Screening films that contain germanium for a target minimum direct gap

This search goes through 11 films that contain germanium, calculating the minimum direct gap of each in turn with PBEsol in GPAW, until one reaches 2.341 eV within 0.070 eV.

Earlier calculations give the mean nearest-neighbour distance of each candidate:

\begin{tabular}{lrrr}
\hline
candidate & crystal structure & film & mean nearest-neighbour distance (Å) \\
\hline
Si4Ge2SnC3(11-20) & P3m1 & 3.5 Å & 1.9324 \\
Sc2GeTe2Se2(010) & Imm2 & 8.6 Å & 2.6580 \\
ZrGeO4(100) & I-4m2 & 5.7 Å & 1.8655 \\
K3AuGe4(100) & Pmmn & 13.1 Å & 2.7867 \\
Ca4SiGe(101) & P4/mmm & 16.4 Å & 3.0735 \\
SiGeP2(010) & Cm & 6.9 Å & 2.2545 \\
Ge4F(111) & – & 13 Å, H-capped, F at the surface & 2.1751 \\
Zn2GeSn2O8(100) & C2/m & 15.6 Å & 1.9413 \\
HfGeO4(100) & Cmmm & 13.0 Å & 1.9125 \\
Si3Ge4C(11-20) & P3m1 & 3.7 Å & 2.1655 \\
GeO2(100) & P4\_2/mnm & 6.6 Å & 1.8566 \\
\hline
\end{tabular}

Guiding the choice is a trend from earlier results for films that contain germanium: those with a larger mean nearest-neighbour distance mostly have a smaller minimum direct gap.

For HfGeO4(100), the first candidate, the minimum direct gap is 1.125 eV. Since the result falls short of the target, GeO2(100) follows, with a smaller mean nearest-neighbour distance of 1.8566 Å, and yields 2.359 eV. This crystal is the one sought, matching 2.341 eV. The search ends after two runs.